# Finding the biaxial strain in the (0001) plane that sets the effective electron mass of Mo2TeSeS2 (P3m1)

Which biaxial strain in the (0001) plane brings the effective electron mass of Mo2TeSeS2 (P3m1) to 0.53 mₑ within 0.01 mₑ? Runs with rev-vdW-DF2 in VASP 6.6.1 answer this. The search is limited to -3, -2, -1 and 0 %. Runs at other settings are not possible.

A first calculation at 0 % returns 0.59 mₑ.

After a first run at the end of the range that came out too high, only one direction is left. −1 % gives 0.55 mₑ.

Still short of the target. We go on to −2 %, which gives 0.52 mₑ.

This is within the tolerance, so the search ends.